# Notes on biaxial strain in the (001) plane and the target volume per atom of BiTeS (C2/m)

The volume per atom of BiTeS (C2/m) should come to 28.569 Å³ (tolerance 0.100 Å³). The biaxial strain in the (001) plane is varied, and each setting is calculated with PBEsol in SIESTA. The available settings are -2, -1, +1 and +2 %, and no others can be run.

Beginning with +2 %, the value comes out at 30.435 Å³. So far the value is too high. Known from physics: stretching a crystal usually gives it more volume. Next run uses −1 % and gives 28.892 Å³. Drawing a straight line through the two latest results points to roughly −1.6 %. At −2 %, the nearest setting, the value is 28.365 Å³. Between −2 % and −1 % the result passes 28.569 Å³, yet both miss the tolerance. There is no setting in between. Best available: −2 %, giving 28.365 Å³. By a straight line between the two, the target would be reached at roughly −1.6 %.